To find the biaxial strain in the (001) plane at which LaMnCo (Imma) has a density of 7.97 g/cm³ (within 0.02 g/cm³), calculations were run with PET-OMat-S using UPET 0.3.1. Within this data set, results can only be looked up at -3, -1.5, 0, +1.5 and +3 %.

The search starts at +3 %, where the result is 7.86 g/cm³. We know that stretching a crystal usually lowers its density. With the value so far too low, the next run is placed at 0 %. It gives 7.98 g/cm³. This is within the tolerance, and the search ends after two runs.